A value of the biaxial strain in the (001) plane is looked for at which the minimum direct gap of GeSnO4 (I4_1md) lies within 0.01 eV of 1.64 eV. The calculations are done in GPAW with r2SCAN. For the relaxation of the crystal structures, which was done before these calculations, PBEsol had been used. Calculations can be run only at the following settings: -1.5, 0, +1.5 and +3 %.

A value of 1.85 eV is found in the first run, which is made at -1.5 %. The first run was made at an end of the range, and the value obtained was too high. Only the settings on one side therefore remain, so +1.5 % is tried next. It gives 1.64 eV. The required accuracy has been reached, and the search is finished with two runs.